This section asks what share of Ba replaced by Sr brings the formation energy of Ba3PbO (Pm-3m) to -1.41 eV/atom. A tolerance of 0.01 eV/atom applies, and the calculations use PBE in Quantum ESPRESSO. No settings other than 0, 33.3, 66.7 and 100 % can be run.

The initial run is made at 100 % and gives -1.45 eV/atom.

The opening run, at an outermost setting, returned a value below the target. All remaining candidates lie on one side of it. The search continues with 33.3 %, which gives -1.39 eV/atom.

A straight line through the last two runs reaches the target at about 56 %. The nearest available setting is 66.7 %, which gives -1.41 eV/atom.

This meets the target of -1.41 eV/atom within the tolerance. Three runs were needed in total.